Find the strain along [100] under uniaxial stress for which the volume per atom of WMoSi3Ge (Amm2) is 14.38 Å³, to within 0.02 Å³. The volume per atom comes from PBE calculations in VASP. The available settings are 0, +1, +2 and +3 %. There are no runs at any other setting.

At 0 %, the result is 14.07 Å³. The value so far is too low. Since stretching a crystal usually gives it more volume, the next setting to try is +1 %, on the side that this points to. It gives 14.17 Å³. A straight line through the last two runs reaches the target at about +3.1 %. The nearest available setting is +3 %, which gives 14.38 Å³. That meets the target of 14.38 Å³ within the tolerance, which ends the search.